# Selection among crystals of the Cu3Au type by transverse speed of sound

One of 10 crystals of the Cu3Au type is to be identified whose transverse speed of sound comes to 2.59 km/s, within 0.08 km/s. The candidates are calculated in turn with r2SCAN in the unnamed code. From earlier calculations, the mean nearest-neighbour distance of the candidates is as follows.

```
candidate  mean nearest-neighbour distance (Å)
Th3Sc                                    3.515
VPt3                                     2.756
Rh3Ru                                    2.683
YIn3                                     3.264
NbIr3                                    2.757
ScAl3                                    2.889
La3In                                    3.588
PtIr3                                    2.734
CuAg3                                    2.822
GaPt3                                    2.763
```

In earlier results for crystals of the Cu3Au type, the mean nearest-neighbour distance and the transverse speed of sound mostly move in opposite directions, a larger mean nearest-neighbour distance corresponding to a lower transverse speed of sound. This trend directs the search.

The search begins with PtIr3. Its transverse speed of sound is 2.88 km/s.

Since the value is too high, the search moves to a larger mean nearest-neighbour distance and takes CuAg3 (2.822 Å), which yields 1.99 km/s.

A straight line through the last two results places the target at a mean nearest-neighbour distance of about 2.763 Å. Of the remaining candidates, GaPt3 comes nearest (2.763 Å), and it gives 2.20 km/s.

Being below the target, the result points to a crystal with a smaller mean nearest-neighbour distance. For VPt3, with 2.756 Å, the calculation gives 2.58 km/s.

The crystal sought has thereby been found, after four runs in total.